The search covers 11 crystals that contain calcium. Its aim is a mean nearest-neighbour distance of 2.88 Å, within 0.05 Å. Each step is one calculation with PET-OMAD-S in UPET 0.3.1. The following table lists each candidate with its mean atomic mass.

\begin{tabular}{lrr}
\hline
candidate & structure & mean atomic mass (u) \\
\hline
CaIr2 & cubic Laves & 141.51 \\
CaN2 & I4/mmm & 22.70 \\
Ba3CaRu2O9 & P-3m1 & 53.21 \\
Ca2PI & R-3m & 59.51 \\
Ca3MgC8 & Immm & 20.05 \\
CaLaSn6 & P4/mmm & 111.41 \\
Ca2ZnCdS4 & P4/mmm & 48.27 \\
CaYAl8 & Cmmm & 34.48 \\
Ca2SeO & P4/mmm & 43.78 \\
Ca4SiBr4 & P-43m & 56.45 \\
CaGeBH & P3m1 & 31.13 \\
\hline
\end{tabular}

This search draws on earlier results for crystals that contain calcium. In those, the mean nearest-neighbour distance was mostly larger when the mean atomic mass was higher. The next candidate is chosen accordingly.

The first candidate is Ca2ZnCdS4. Its mean nearest-neighbour distance comes out as 2.73 Å. This is below the target. The next candidate should have a higher mean atomic mass. The choice is Ca4SiBr4 (56.45 u), which gives 2.90 Å. This is the crystal sought. The search stops after two runs.